Using MACE with MACE-MPA-0+D3(BJ), the lattice parameter c is calculated for one candidate at a time, to find which of 9 crystals with the rutile structure has a value of 3.185 Å, within 0.050 Å.

The following table gives the mean atomic mass of all candidates, which is known beforehand.

```
candidate	mean atomic mass (u)
BaH2	46
ZnF2	34
SeI2	111
TiO2	27
TeI2	127
TeBr2	96
ZrO2	41
SnO2	50
PbBr2	122
```

Previous results for crystals with the rutile structure indicate that the lattice parameter c is mostly larger where the mean atomic mass is higher. This relation guided the search.

PbBr2 is calculated first, with a result of 4.578 Å. The result lies above the target, so TiO2 is tried next, as its mean atomic mass is lower (27 u). It gives 2.956 Å. A linear estimate points to a mean atomic mass of about 40 u. Among the remaining crystals, ZrO2 is closest (41 u). For it, 3.287 Å is found. A straight line through the two latest results points to a mean atomic mass near 37 u. The remaining candidate closest to this is ZnF2 (34 u). The calculation yields 3.168 Å. This is within the tolerance of the target, so this crystal is the one that was looked for.